This memo sets out a search for the pressure giving Ru2AsS (Pmm2) a Fermi velocity of 3.801 ×10⁵ m/s within 0.009 ×10⁵ m/s, using PBE calculations in FLEUR MaX-R8.1. All structures were first relaxed at the LDA level. The settings that can be calculated are 0, 5, 10 and 15 GPa. Values in between cannot be run.

At 0 GPa the result is 3.684 ×10⁵ m/s.
Starting from an extreme setting produced a value that is too low, so every remaining candidate lies on the opposite side. Running 5 GPa next yields 3.798 ×10⁵ m/s.
The result is within tolerance of the target of 3.801 ×10⁵ m/s, and the search closes here.